Calculations with revTPSS, run in VASP 6.6.1, are made one candidate at a time to find which of 11 films that contain arsenic reaches an electron affinity of 4.91 eV, within 0.04 eV. Before these calculations, all structures were relaxed with PBE.

The band gap of each candidate is known from earlier calculations and is listed below.

\begin{tabular}{lrrr}
\hline
candidate & crystal structure & film & band gap (eV) \\
\hline
Ga3InAs4(010) & Cm & 6.2 Å & 0.9 \\
AlGa2As3(010) & Imm2 & 6.1 Å & 0.4 \\
Al2AsP(11-20) & R3m & 9.9 Å & 0.9 \\
AlAs(110) & zinc blende & 22.3 Å & 1.0 \\
AlIn2AsP2(11-20) & P3m1 & 8.3 Å & 1.4 \\
B2SbAs(11-20) & R3m & 7.2 Å & 0.4 \\
Al4SbAs2P(11-20) & R3m & 4.1 Å & 2.0 \\
Al3As2N(100) & I-4m2 & 3.8 Å & 1.1 \\
Al5AsP4(100) & I-4 & 17.6 Å & 0.6 \\
Al2SbAs(100) & P-4m2 & 10.6 Å & 0.5 \\
CaMg2BiAs(11-20) & – & 10 Å, As at the surface & 0.8 \\
\hline
\end{tabular}

For films that contain arsenic, earlier results suggest that the band gap and the electron affinity tend to move in opposite directions. Candidates with a larger band gap are therefore expected to have a smaller electron affinity. The first candidate is AlIn2AsP2(11-20), and its electron affinity comes out as 3.93 eV. The value falls short of the target, so the next choice is Al2SbAs(100), whose band gap is smaller at 0.5 eV. Its result is 4.48 eV. The result lies below the target. The next candidate therefore has a smaller band gap: AlGa2As3(010), at 0.4 eV, which gives 4.93 eV. This crystal is the one that was looked for, and the search ends here.